# Candidates among crystals of space group P1 with a prescribed density

Which of 13 crystals of space group P1 has a density of 2.188 g/cm³, within 0.200 g/cm³? The density is calculated for one candidate at a time, with PBE in VASP 6.6.1. The following table gives the known mean atomic mass of each candidate.

| candidate | mean atomic mass (u) |
|---|---|
| BaS | 84.70 |
| In2SbSe3 | 98.05 |
| Si | 28.09 |
| Mg3ZnS4 | 33.32 |
| BeTe | 68.31 |
| ZnPt9Si6 | 124.35 |
| Nb2SnSe | 95.87 |
| CsAg2 | 116.22 |
| Be6S | 12.30 |
| TiGeSe4 | 72.73 |
| Be2S3 | 22.84 |
| ZrB2 | 37.61 |
| Al3Ga2As5 | 59.50 |

Among crystals of space group P1, a higher mean atomic mass has mostly been found together with a higher density in earlier results, and the selection was guided accordingly.

For the first candidate, Nb2SnSe, a value of 7.520 g/cm³ is found. Since the value is too high, a candidate with a lower mean atomic mass is chosen. Mg3ZnS4 (33.32 u) gives 3.142 g/cm³. A straight line through the last two results puts the target at a mean atomic mass of about 19.69 u. Of the remaining candidates, Be2S3 comes closest with 22.84 u, and it gives 2.371 g/cm³. The target of 2.188 g/cm³ is matched within the tolerance by this crystal, and the search was closed after three runs.